The search seeks, among 10 crystals of space group I-4m2 that contain selenium, one with a Debye temperature of 145.3 K to within 6.0 K, calculating each candidate in turn with PET-MAD-S 1.6 in UPET.

Earlier calculations give the following mean nearest-neighbour distances for the candidates.

| candidate | mean nearest-neighbour distance (Å) |
|---|---|
| LiIn2BiSe2 | 2.649 |
| MgHg4Te3Se2 | 2.741 |
| Mg2Zn2HgSe5 | 2.520 |
| MgZn4Te3Se2 | 2.577 |
| Zn3Cd2SeS4 | 2.417 |
| Mg3SeS2 | 2.479 |
| ScBSe3 | 2.328 |
| Be2Cd3Se4S | 2.433 |
| Cd4HgSe5 | 2.659 |
| Mg3Hg2Se5 | 2.609 |

Earlier results for crystals of space group I-4m2 that contain selenium show that those with a larger mean nearest-neighbour distance mostly have a lower Debye temperature, which guides the choice of candidates.

1. Starting with Be2Cd3Se4S, the result is 254.3 K.
2. Too high, so the search turns to a larger mean nearest-neighbour distance, choosing LiIn2BiSe2 (2.649 Å), which gives 183.2 K.
3. To lower the result, MgHg4Te3Se2, with a larger mean nearest-neighbour distance of 2.741 Å, is calculated next: 143.4 K.

This crystal meets the criterion, and the search concludes after three runs.